My aim is a crystal among 13 crystals with the cubic perovskite structure with an elastic constant C44 of 39 GPa, give or take 5 GPa. I run r2SCAN calculations in VASP 6.6.1 for one candidate after another.

Here are the known values of the volume per atom for the candidates, taken from earlier calculations.

| candidate | volume per atom (Å³) |
|---|---|
| SrPbO3 | 15.219 |
| PbZrO3 | 14.325 |
| GaBiO3 | 11.511 |
| AlInO3 | 9.858 |
| RbMgF3 | 13.293 |
| SnSiO3 | 9.948 |
| BaCrO3 | 12.054 |
| TaAgO3 | 12.444 |
| RbCdBr3 | 33.436 |
| LaScO3 | 13.332 |
| CsCdBr3 | 34.109 |
| SrHfO3 | 13.838 |
| KMgF3 | 12.523 |

Earlier results for crystals with the cubic perovskite structure indicate that the elastic constant C44 tends to be lower when the volume per atom is larger, so I chose candidates with this in mind. The first calculation, for GaBiO3, gives 113 GPa. Above target, so the next candidate is SrPbO3, with a larger volume per atom of 15.219 Å³. It gives 54 GPa. The value is above the target. I therefore chose RbCdBr3, with its larger volume per atom of 33.436 Å³, and got 11 GPa. After three runs, I have not found the crystal I was looking for. From the results so far and the rule behind the search, it should have a volume per atom between 15.219 Å³ and 33.436 Å³, but none of the candidates I have not yet tried falls in that range. The closest result was that of SrPbO3, at 54 GPa.